A numerical search through crystals of four elements for a wanted maximum zone-centre phonon frequency without LO shift

The question is which of 11 crystals of four elements has a maximum zone-centre phonon frequency without LO shift of 674.5 cm⁻¹, within 30.0 cm⁻¹. I calculate the maximum zone-centre phonon frequency without LO shift for one candidate at a time with PBE in ABINIT. Before starting, I collect the known mean nearest-neighbour distance of each candidate from earlier calculations in a table.

| candidate | structure | mean nearest-neighbour distance (Å) |
|---|---|---|
| ScAl2GaN4 | P-42m | 1.95 |
| MgZn2SeS2 | P3m1 | 2.41 |
| NaTi2BiO6 | P4mm | 1.96 |
| CsKICl | R3m | 3.44 |
| ScAl2InN4 | P3m1 | 1.96 |
| Li6BrClO2 | P4/mmm | 2.12 |
| AlGaPN | R3m | 2.05 |
| SrGaSiH | P3m1 | 2.12 |
| Mg2HfTiO6 | Fm-3m | 2.11 |
| ScSnSe2I | I-4m2 | 2.78 |
| AlGaSbP | P3m1 | 2.47 |

Among crystals of four elements, a larger mean nearest-neighbour distance has mostly gone with a lower maximum zone-centre phonon frequency without LO shift in earlier results. I let this guide my choice.

For the first candidate, ScAl2InN4, the result is 771.5 cm⁻¹. The value is above the target. I move to Li6BrClO2, whose mean nearest-neighbour distance is larger (2.12 Å), and obtain 547.1 cm⁻¹. Drawing a straight line through the last two results gives a mean nearest-neighbour distance of about 2.03 Å for the target. Of those left, AlGaPN is closest, at 2.05 Å. The result is 653.7 cm⁻¹. With this crystal the target is met, and I end the search after three runs.